Finding the share of Ge replaced by Si that gives AlMoGe (P3_212) the volume per atom we want

Our goal here is a volume per atom of 14.78 Å³ for AlMoGe (P3_212), within 0.03 Å³. We vary the share of Ge replaced by Si and calculate each setting with PBEsol in VASP 6.6.1. Here the calculations cover 0, 33.3, 66.7 and 100 % and no other settings.

Our first try is at 33.3 %, and it comes out at 14.55 Å³.

We're below the target, but with a single run we can't tell which direction helps. So we run at 0 % and get 14.78 Å³.

That is within the tolerance, so we stop here after two runs.